Finding the thickness of a film with (10-10) faces that gives Ti4Al2CN (P-3m1) the wanted density of states near the Fermi level

I want to find the thickness of a film with (10-10) faces at which Ti4Al2CN (P-3m1) has a density of states near the Fermi level of 0.73 states/eV per atom, to within 0.01 states/eV per atom. The runs use PBEsol in VASP 6.6.1. Runs are possible only at the following settings: 5.2, 7.8, 10.4 and 13 Å.

The run at 10.4 Å comes out at 0.71 states/eV per atom. This is below the target. To see how the value responds, I run at 13 Å as well and get 0.64 states/eV per atom.

The value moved away from the target, so I try 7.8 Å in the opposite direction and get 0.73 states/eV per atom. With this result inside the tolerance, the search is complete after three runs.